At which share of S replaced by Te does PtS (P4_2/mmc) have a Young's modulus of 92.86 GPa, within 3.00 GPa? We answer this question with PBEsol calculations in VASP. We can only run the calculations at 0, 25, 50, 75 and 100 %.

We start at 25 % and obtain 70.66 GPa. The result falls short of the target. To find the direction, we need a second run, and at 50 % it gives 49.42 GPa. The last step goes in the wrong direction, so we try 0 %, on the other side. This gives 94.40 GPa. The search stops here, with three runs in total, because this value matches 92.86 GPa closely enough. By interpolation between the runs, the value of exactly 92.86 GPa corresponds to about 1.6 %.

The following table summarises each run of this search in the order it takes place.

```
share replaced (%)  Young's modulus (GPa)
25                                  70.66
50                                  49.42
0                                   94.40
```